At which biaxial strain in the (0001) plane does the minimum optical phonon frequency of WSi2 (P6_222) reach 150 cm⁻¹, within 1 cm⁻¹? We answer this with PBE calculations in VASP 6.6.1. We can only run the calculations at 0, +0.8, +1.6 and +2.4 %.

Starting at +0.8 % yields 146 cm⁻¹. Below target. With only one run the direction is unclear, so we test +1.6 %, which gives 141 cm⁻¹. A straight line through the last two points gives about +0.16 %. The nearest available setting is 0 %. It yields 150 cm⁻¹. This lies within the tolerance of the target. The search took three runs.